### Which pressure yields the wanted volume per atom in Al (fcc)

Which pressure gives Al (fcc) a volume per atom of 16.2 Å³? A deviation of up to 0.1 Å³ is accepted. The volume per atom is calculated with PET-OMAD-S in UPET. Only 0, 2.5, 5 and 10 GPa are open to calculation.

A first calculation at 5 GPa gives 15.3 Å³.

The value so far is too low. Since pressure lowers the volume per atom, the next setting is 2.5 GPa. It gives 15.7 Å³.

The linear estimate from the last two runs is about -0.6 GPa. We take 0 GPa, the nearest available, and obtain 16.2 Å³.

Close enough to the target of 16.2 Å³. The search ends after three runs.